Crystals that contain lithium screened by band gap

Which of 8 crystals that contain lithium has a band gap of 4.495 eV, within 0.100 eV? We calculate the band gap with HSE06@PBE in GPAW 26.7.0, one candidate at a time. Before these calculations, the structures had been relaxed with PBEsol.

The mean atomic mass is already known for every candidate. Here it is:

\begin{tabular}{lrr}
\hline
candidate & structure & mean atomic mass (u) \\
\hline
LiAgF2 & P6\_3/mmc & 38.2 \\
LiLu4AlSe8 & F-43m & 97.5 \\
Li6AsPO8 & P23 & 17.2 \\
LiAg3S2 & Ibam & 65.8 \\
NaLi2AgH8N4 & C2 & 13.1 \\
RbNaLi2Se4 & P-3m1 & 54.8 \\
K3LiI4 & Pm-3m & 79.0 \\
LiZn3SbO6 & R-3c & 38.3 \\
\hline
\end{tabular}

Among crystals that contain lithium, a higher mean atomic mass mostly goes with a smaller band gap, according to earlier results. That helps us pick the next candidate.

The first candidate is LiAg3S2. Its band gap comes out as 2.376 eV. The result is too low. We move to a lower mean atomic mass and take Li6AsPO8 (17.2 u). It gives 6.377 eV. A straight line through the last two results puts the target at a mean atomic mass of about 40.1 u. Of the crystals left, LiZn3SbO6 comes nearest, at 38.3 u. It gives 3.164 eV. From the last two results, a straight line points to a mean atomic mass of roughly 29.6 u. We take LiAgF2, with 38.2 u, as the closest. It gives 3.494 eV. After four runs, the search stops here without a match. The results so far, read together with the rule that guided the search, put the wanted mean atomic mass between 17.2 u and 38.2 u. None of the untried candidates falls in that range. The closest result was for LiAgF2, at 3.494 eV.